Calculations with PBE, performed in VASP 6.6.1, are used to determine the biaxial strain in the (11-20) plane at which the strain normal to the plane of LiNbO3 (R3c) equals -1.44 % to within 0.20 %. Calculations are available only at the following settings: -2.4, -1.2, +1.2 and +2.4 %.

The initial setting is +1.2 %. This gives -0.74 %.
So far the value is too high. It is known that a crystal that is stretched in a plane usually gets thinner across it. The search therefore moves to +2.4 %, and the result is -1.41 %.
The result lies within the tolerance, so the search is concluded.